### Matching the work function to a target across films that contain iron

Task: among 12 films that contain iron, find one with a work function of 4.66 eV ± 0.03 eV. Each candidate is calculated separately with LDA in VASP 6.6.1.

Table: mean nearest-neighbour distance of each candidate, from earlier calculations.

| candidate | crystal structure | film | mean nearest-neighbour distance (Å) |
|---|---|---|---|
| NaFeO2(11-20) | R-3m | 4.3 Å | 1.94 |
| Fe2B(101) | I4/mcm | 7.9 Å | 2.05 |
| TiFeCoRe(110) | P4mm | 8.3 Å | 2.32 |
| FeNi3(111) | Cu3Au type | 8.0 Å | 2.39 |
| AlFe2Co3(110) | – | 12 Å, Al at the surface | 2.35 |
| FeNi(0001) | – | 8 Å, Fe at the surface | 2.41 |
| FeCoRuSi(110) | F-43m | 4.0 Å | 2.37 |
| FeCoNiPt(110) | P4mm | 3.7 Å | 2.34 |
| Fe3NiB2(110) | Fmm2 | 5.3 Å | 2.02 |
| Cr3Fe2(100) | C2/m | 11.4 Å | 2.26 |
| Fe2CoNi(110) | P4/mmm | 3.4 Å | 2.37 |
| Fe3Ge(0001) | P6_3/mmc | 4.0 Å | 2.39 |

Guide for the choice: in earlier results for films that contain iron, the work function was mostly larger where the mean nearest-neighbour distance was larger.

1. AlFe2Co3(110) comes first and gives 4.95 eV.
2. The value exceeds the target, so the next candidate has a smaller mean nearest-neighbour distance. Cr3Fe2(100), at 2.26 Å, gives 4.64 eV.

This is the crystal that was looked for. Total: two runs.